The question is which compressive stress along z brings the volume per atom of Rh2O3 (tetradymite) to 10.3 Å³, within 0.1 Å³. Each run uses r2SCAN+rVV10 in the unnamed plane-wave code. Runs can be made at -2, 0, 1 and 5 GPa and at no other settings.

Run one: 1 GPa, with 10.6 Å³. That is too high, and one run does not show which way to go. A second run at −2 GPa gives 11.0 Å³.

A linear estimate from the last two runs puts the target near 3.2 GPa. The closest setting, 5 GPa, yields 10.3 Å³. That is close enough to 10.3 Å³, within tolerance, so no further run is made.